**Matching a wanted band gap across crystals that contain aluminium**

The task: find one of 11 crystals that contain aluminium whose band gap is 2.3 eV, within 0.1 eV. We calculate candidates one by one with HSE06@PBE in GPAW 26.7.0. We take the structures as relaxed with PBE. The mean atomic mass of every candidate is already known. The table lists it.

```
candidate,structure,mean atomic mass (u)
Al4GaP5,R3m,33.25
AlGaO3,P6_3/mmc,28.94
AlGaIn2N4,Fmm2,47.80
Al2SbAs,P3m1,62.66
CaAl4PbS8,P422,43.69
Al2GaInSb4,Pm,90.69
Al3GaIn4N8,Pm,45.13
Al5GaP6,Pmm2,32.54
Al2InAs3,Cmc2_1,65.59
AlInHgO4,R3m,58.06
Al3GaAs3P,Cm,50.80
```

For crystals that contain aluminium, earlier results link the two properties: when the mean atomic mass is higher, the band gap is mostly smaller. We choose candidates with this in mind.

We start with AlGaIn2N4. The result is 1.7 eV. Too low. Al4GaP5 has a lower mean atomic mass, 33.25 u. Its result is 2.3 eV. So this crystal is the one we want. The search ends.